We sought the strain along [001] under uniaxial stress at which the volume per atom of Na3MnPCO7 (P2_1/m) reaches 12.532 Å³ to within 0.006 Å³, using MACE-MPA-0 calculations in MACE. Runs are available at -2, -1, 0, +1 and +2 % and at no other settings.

The search started at 0 %, where the value obtained was 12.559 Å³. It is known that stretching a crystal usually gives it more volume. With the current value too high, the search moved to -1 %, where the result was 12.530 Å³.

The result is within the tolerance, and no further runs were needed. In total the search took two runs. Interpolating the results, a value of exactly 12.532 Å³ would be expected at approximately -0.93 %.